# Determination of the share of Si replaced by Ge at which VCoSi (half-Heusler) attains a given lattice parameter a

The lattice parameter a of VCoSi (half-Heusler) is to be brought to 5.382 Å, with a tolerance of 0.004 Å, by varying the share of Si replaced by Ge. All values are obtained from PBEsol calculations in VASP. The settings at which a calculation may be performed are restricted to 0, 25, 50, 75 and 100 %.

The search is begun at 50 %, where 5.404 Å is found.

The value exceeds the target, but one run does not show which way to go. A further run at 100 % is made, and 5.446 Å is obtained.

A straight-line estimate from the last two runs gives approximately 24 %. The nearest possible setting, 25 %, is taken, and a value of 5.383 Å results.

Since this lies within the tolerance, no further run is needed.